Task: find the biaxial strain in the (001) plane at which HfTiV2Si8 (Cm) has a mean nearest-neighbour distance of 2.4786 Å, give or take 0.0006 Å. Each run uses MACE-MPA-0 in MACE. Calculations can be run at -0.5, 0, +0.5 and +1 %, and at no other setting.

To begin, we take 0 %. This yields 2.4707 Å. The result so far is too low. Physics gives a guide here: stretching a crystal usually moves its atoms apart. Following it, we choose +0.5 % and obtain 2.4743 Å.

A linear estimate from the last two points puts the target near +1.10 %. We run at +1 %, the closest setting on offer, and get 2.4782 Å. That lies within the tolerance. The search is complete after three runs.